The aim was to find the thickness of a film with (11-20) faces at which the ionisation energy of HgCdTe2 (P3m1) reached 5.359 eV, within 0.010 eV. This was done with PBEsol calculations in Quantum ESPRESSO 7.5. Only the settings 4.6, 6.9, 9.2 and 11.5 Å were available for the runs.

A first run was made at 6.9 Å and gave 5.300 eV. The value was too low. Since one run alone did not show which way to go, a second run followed at 4.6 Å, giving 5.362 eV. This met the target within the tolerance, which concluded the search.